## Locating the pressure at which GaBAsN (P-6m2) attains a given lattice parameter c

The pressure at which the lattice parameter c of GaBAsN (P-6m2) attains 7.0266 Å, within 0.0300 Å, was located by means of r2SCAN+D3(BJ) calculations in VASP 6.6.1. Runs are available at 0, 0.5, 1, 1.5 and 2 GPa and at no other settings.

The search started at 0 GPa, where the value obtained was 7.5549 Å. The current result was too high, and given that pressure usually shortens the lattice parameters, the appropriate next setting was 0.5 GPa. This run returned 7.3896 Å. A linear estimate based on the last two runs places the target near 1.60 GPa. We therefore calculated at 1.5 GPa, the closest available setting, and obtained 7.1089 Å. A straight line through the last two points reaches the target at about 1.79 GPa. The nearest available setting is 2 GPa, which gave 7.0062 Å. With this value inside the tolerance, the search was concluded.